# How to pick, from antimony-doped crystals, a crystal with a given maximum gap near the Fermi level

In this example we have 9 antimony-doped crystals and want to find one whose maximum gap near the Fermi level is 2.252 eV, within 0.060 eV. The maximum gap near the Fermi level is calculated for one candidate at a time, using r2SCAN in VASP. The table below lists the change in volume per atom of all candidates, taken from calculations done earlier.

| candidate | crystal structure | defect | change in volume (%) |
|---|---|---|---|
| K2SnAs2 | Ibam | Sb-doped, cell of 30 atoms | 0.5 |
| TiSiC2 | P3m1 | Sb-doped, cell of 32 atoms | 2.7 |
| MgCdTe2 | P3m1 | Sb-doped, cell of 36 atoms | -0.1 |
| SrSiO3 | cubic perovskite | Sb-doped, cell of 40 atoms | 5.9 |
| CdAs2 | I4_122 | Sb-doped, cell of 24 atoms | 1.5 |
| Zn3TeSeS | P3m1 | Sb-doped, cell of 36 atoms | 0.8 |
| Mg4Si2GeSnN8 | P1 | Sb-doped, cell of 32 atoms | 4.1 |
| Pb6Te2Se3S | P3m1 | Sb-doped, cell of 36 atoms | -0.3 |
| Mg2C3 | Pnnm | Sb-doped, cell of 30 atoms | 5.3 |

To choose among the candidates, we rely on earlier results for antimony-doped crystals. In those, a larger change in volume per atom has mostly been accompanied by a larger maximum gap near the Fermi level.

The first candidate is Sb-doped Zn3TeSeS, and the calculation gives a maximum gap near the Fermi level of 0.965 eV. This is too low, so we next try a crystal with a larger change in volume per atom: Sb-doped Mg2C3, whose change in volume per atom is 5.3 %. It gives 0.834 eV. For Sb-doped Mg2C3 the rule of thumb fails, since the value moved away from the target. We keep in mind that the change in volume per atom is not all that counts and continue. Since the result is too low, the next candidate should have a larger change in volume per atom. Sb-doped SrSiO3, at 5.9 %, gives 2.266 eV. That is close enough to 2.252 eV, which makes this crystal the one we wanted. We needed three runs to find it.